# Screening crystals of two elements by elastic constant C33

This entry searches 11 crystals of two elements for one whose elastic constant C33 is 193.1 GPa to within 20.0 GPa. Candidates are calculated one after another with CHGNet 0.3.0, using the chgnet package.

For each candidate the volume per atom is already known from earlier calculations, and these values are collected in the following table.

| candidate | volume per atom (Å³) |
|---|---|
| La2O3 (P-3m1) | 16.7 |
| SiO2 (rutile) | 8.0 |
| NbSi2 (P6_222) | 14.8 |
| Lu2O3 (R-3) | 14.4 |
| Na3Sb (P6_3/mmc) | 30.4 |
| WP (WC type) | 14.4 |
| WN (WC type) | 10.4 |
| WSi2 (P6_422) | 13.6 |
| Y2C (R-3m) | 23.7 |
| MoO3 (P4/nmm) | 15.0 |
| AlNi (CsCl type) | 12.0 |

The choice is guided by earlier results for crystals of two elements, in which the elastic constant C33 mostly falls as the volume per atom rises. Starting with Y2C, the calculation gives 36.4 GPa. That is too low, so a crystal with a smaller volume per atom is chosen next: La2O3, whose volume per atom is 16.7 Å³. It gives 133.8 GPa. The last two results, taken on a straight line, point to a volume per atom of about 12.4 Å³, so AlNi is chosen, whose volume per atom of 12.0 Å³ is closest among those left. It gives 180.7 GPa. The result lies within the allowed deviation from the target, and this crystal ends the search.